One candidate at a time, the density of states near the Fermi level of 11 crystals that contain molybdenum is calculated with OFR2 in VASP 6.6.1 until one comes to 0.14 states/eV per atom, within 0.03 states/eV per atom. For all candidates, the mean atomic mass is known beforehand:

```
candidate         mean atomic mass (u)
WMoSi2Ge2 (Amm2)                    80
Al4CuMo (I4/mmm)                    45
Nb7Mo (I4/mmm)                      93
V2FeMo (Heusler)                    63
PtMo (Pmma)                        146
HfMoSi (Ima2)                      101
Mo3Si (Pm-3n)                       79
Cr2Mo2C3 (C2/m)                     47
MoN (WC type)                       55
Mo2N (P-31m)                        69
Pd5Mo (P-62m)                      105
```

The choice follows a trend seen in earlier results for crystals that contain molybdenum: where the mean atomic mass is higher, the density of states near the Fermi level is mostly higher.

1. Run 1 is PtMo. Its density of states near the Fermi level is 0.71 states/eV per atom.
2. The result exceeds the target. Next is a crystal with a lower mean atomic mass, Nb7Mo (93 u), which gives 1.30 states/eV per atom.
3. The result for Nb7Mo lies further from the target, although the mean atomic mass suggested otherwise. The search continues with this in mind. Since the value is above the target, a candidate with a lower mean atomic mass follows: Cr2Mo2C3, at 47 u. Result: 0.68 states/eV per atom.
4. The value is above the target, so Al4CuMo comes next. Its mean atomic mass, 45 u, is lower, and its result is 0.16 states/eV per atom.

It matches the target of 0.14 states/eV per atom. Search complete after four runs.